PET-OMat-S calculations in UPET are run one candidate at a time to find which of 14 crystals that contain yttrium has a mean nearest-neighbour distance of 2.71 Å, within 0.03 Å.

The table lists the mean atomic mass of each candidate, which is already known.

```
candidate             mean atomic mass (u)
Y4Mg2Ni2CuAg (Amm2)                     69
YClO (P4/nmm)                           47
YCoO3 (R-3c)                            39
YAlGa2N4 (Pm)                           39
YGa9In2N12 (P1)                         46
Y3TiCd5Si6 (P31m)                       70
YGaN2 (R-3m)                            47
YCo4B (P6/mmm)                          56
YScAl2N4 (Pmm2)                         30
YNiSb (half-Heusler)                    90
YMgAl (P-62m)                           47
Y2Sc2AlPN4 (Imm2)                       38
Y4CdAs4S (R3m)                          80
Y3Sc2GaN6 (P3m1)                        43
```

Guiding the choice here is a trend from earlier results for crystals that contain yttrium, in which a higher mean atomic mass mostly comes with a larger mean nearest-neighbour distance.

For the first candidate, YCo4B, the result is 2.25 Å. Too low. Next comes YNiSb, whose mean atomic mass is higher at 90 u, and it gives 2.75 Å. The last two results, joined by a straight line, suggest a mean atomic mass near 87 u. Next is Y4CdAs4S (80 u), the closest remaining, with 2.72 Å. This matches the target of 2.71 Å within the tolerance, and after three runs the crystal sought has been found.